In-plane stress of Si3Ge (Fmm2) as a function of biaxial strain in the (100) plane

The question addressed is at which biaxial strain in the (100) plane the in-plane stress of Si3Ge (Fmm2) comes to -1.9 GPa, within 0.3 GPa. It is answered with Tersoff calculations in LAMMPS 22 Jul 2025. Runs are possible only at the following settings: -2, -1, +1 and +2 %.

The initial calculation is performed at +2 % and yields 3.1 GPa. The value obtained so far is too high. Since more stretching needs more tensile stress, -1 % was run next, and -1.7 GPa was obtained. The tolerance is met, and the search is concluded after two runs.